## Screening crystals that contain boron for a chosen bulk modulus

I looked for a crystal among 8 crystals that contain boron whose bulk modulus is 384.58 GPa to within 6.00 GPa, computing one at a time with PBEsol in GPAW 26.7.0. Earlier calculations give the formation energy of each candidate:

```
candidate	structure	formation energy (eV/atom)
BAs	wurtzite	-0.02
YB2C2	P4/mbm	-0.51
BP	wurtzite	-0.43
ScHfB4	Immm	-1.01
NaBS2	P2_1/c	-0.72
AlB2AsP2	I-4m2	-0.17
BN	wurtzite	-1.34
GaBSbAs	Pmm2	0.18
```

Going by past results for crystals that contain boron, those with a higher formation energy mostly show a lower bulk modulus, and the candidate is chosen accordingly.

First candidate YB2C2, result 187.73 GPa. Too low. A lower formation energy should help, so the next candidate is BN, with a formation energy of -1.34 eV/atom. It gives 388.41 GPa. It matches 384.58 GPa, which ends the search after two runs.